### Identifying a crystal with a specified lattice parameter a among crystals of space group I-42d

The aim of this search is to find which of 8 crystals of space group I-42d has a lattice parameter a of 5.7080 Å, within 0.0300 Å. The lattice parameter a is calculated for one candidate at a time with SCAN+rVV10 in VASP 6.6.1.

Each candidate's mean atomic mass, known beforehand, is given in the following table.

| candidate | mean atomic mass (u) |
|---|---|
| GaCuS2 | 49.35 |
| SiO2 | 20.03 |
| BeSnP2 | 47.42 |
| Al2CO | 20.49 |
| CdGeP2 | 61.75 |
| BeSnAs2 | 69.39 |
| BeSnSb2 | 92.81 |
| AgGaS2 | 60.43 |

Among crystals of space group I-42d, earlier results indicate that a higher mean atomic mass mostly goes with a larger lattice parameter a. The selection of candidates is guided accordingly.

The search started from BeSnP2, for which the calculated lattice parameter a is 5.3926 Å.

Because the result is too low, a candidate with a higher mean atomic mass followed, namely CdGeP2 with 61.75 u. The calculated value is 5.7282 Å.

As this agrees with the target of 5.7080 Å, the crystal in question is the one sought, found after two runs.